Adjustment of strain along [1-100] under uniaxial stress to reach a specified density for Mg4Zn3O7 (R-3m)

A target density of 5.118 g/cm³ for Mg4Zn3O7 (R-3m), within 0.006 g/cm³, is approached by varying the strain along [1-100] under uniaxial stress, with each run computed using rigid-ion Morse in LAMMPS 22 Jul 2025. The accessible settings were limited to -1.5, 0, +1.5 and +3 %, and no intermediate values were considered.

The search is started at 0 %, where 5.158 g/cm³ is obtained.

The current value was too high. Given that stretching a crystal usually lowers its density, a run at +1.5 % was carried out, and 5.118 g/cm³ was found. This result is within the tolerance, so the search was concluded.